The task is to find, among 8 crystals of space group C222, one whose density equals 7.07 g/cm³ within 0.10 g/cm³. Each candidate is calculated in turn with SIESTA 5.4.2 at the PBEsol level. The mean atomic mass of each candidate is already known and is listed below.

| candidate | mean atomic mass (u) |
|---|---|
| Al6P5N | 27.6 |
| ZrHfV2O8 | 41.6 |
| In2SbAs | 106.6 |
| NiCuSn8 | 107.2 |
| NiAgSn8 | 111.6 |
| In3SbP2 | 88.0 |
| ZrHfTi2O8 | 41.1 |
| NiAuSn8 | 120.5 |

In earlier results for crystals of space group C222, the mean atomic mass and the density mostly rise together: a higher mean atomic mass is accompanied by a higher density. The choice of candidates follows this trend.

1. For Al6P5N, the first candidate, a density of 2.47 g/cm³ is calculated.
2. The value falls short of the target. Next, NiAuSn8 is chosen for its higher mean atomic mass (120.5 u), and 8.38 g/cm³ is obtained.
3. By a straight line through the last two points, the target lies near a mean atomic mass of 99.9 u. In2SbAs, with 106.6 u, comes closest and gives 7.06 g/cm³.

This crystal is accordingly taken as the one that was looked for, and no further crystals are examined.